Target: a shear modulus of 94 GPa, within 4 GPa. Candidates: 10 crystals that contain hafnium. Method: PET-OMAD-S in UPET, one calculation per candidate. Earlier calculations already give the formation energy of each candidate:

```
candidate,structure,formation energy (eV/atom)
ZrHf3Ga2,Fmm2,-0.460
Hf2Mo3N5,R-3m,-0.922
HfW3Si8,Cmmm,-0.422
ZrHfPd2Si4,Pm,-0.584
ZrHf2N2,R-3m,-1.637
Zr2Hf2Si4SeS3,I4mm,-1.256
Hf2TiCN2,P3m1,-1.660
Hf2Ti5N7,Immm,-1.933
HfV3N4,Pm-3m,-1.302
ZrHf6InN8,Fm-3m,-1.604
```

In earlier results for crystals that contain hafnium, a lower shear modulus mostly came with a higher formation energy, so the formation energy serves as a guide. Candidate one is Hf2TiCN2, and it gives 168 GPa. Above target. Next is Hf2Mo3N5, chosen for its higher formation energy (-0.922 eV/atom), and it gives 54 GPa. A linear estimate from the last two results points to a formation energy of about -1.181 eV/atom. The closest remaining candidate is Zr2Hf2Si4SeS3 (-1.256 eV/atom), which gives 83 GPa. A straight line through the last two results puts the target at a formation energy of about -1.383 eV/atom. Of the crystals left, HfV3N4 comes nearest, at -1.302 eV/atom, and gives 163 GPa. The search ends without a match. Based on the results so far and the rule guiding the search, the wanted crystal should have a formation energy between -1.302 eV/atom and -1.256 eV/atom, but none of the untried candidates falls in that range. The closest result was Zr2Hf2Si4SeS3's, at 83 GPa. This took four runs in total.